This search covers 15 crystals of space group Pmmm. The target is a Young's modulus of 107.1 GPa, within 7.0 GPa, and each candidate gets its own SevenNet-l3i5 run in SevenNet 0.13.0.

Earlier calculations give the volume per atom of each candidate. They are listed below.

| candidate | volume per atom (Å³) |
|---|---|
| KNaNbVO6 | 12.118 |
| Pd3Pt3Si2 | 14.761 |
| Cd3Ni3Au2 | 16.278 |
| Zr3Ti3In2C2 | 17.128 |
| TiCoNiIr | 12.786 |
| Zr2TiVC4 | 11.532 |
| FeNiPdPt | 13.733 |
| Fe6Co5Pd | 11.784 |
| Na3InO2 | 17.601 |
| Co3Pd3Si2 | 12.801 |
| Co3Ni7PdPt | 11.764 |
| FeNiPt2 | 13.627 |
| HfTi2SiO8 | 10.675 |
| ZrTi2WO8 | 11.852 |
| MnFeCo2Ni2Pd2 | 12.411 |

In crystals of space group Pmmm, a lower Young's modulus mostly goes with a larger volume per atom, according to earlier results. This guides the search. We start with ZrTi2WO8, which gives 206.4 GPa. The value is above the target. We move to a larger volume per atom and try Pd3Pt3Si2 (14.761 Å³), which gives 136.2 GPa. The linear estimate is a volume per atom of about 15.967 Å³. The closest remaining candidate is Cd3Ni3Au2, at 16.278 Å³, which gives 85.8 GPa. The search ends without a match. The results so far and the search rule point to a volume per atom between 14.761 Å³ and 16.278 Å³. No untried candidate lies in that range. The closest result was for Cd3Ni3Au2, at 85.8 GPa.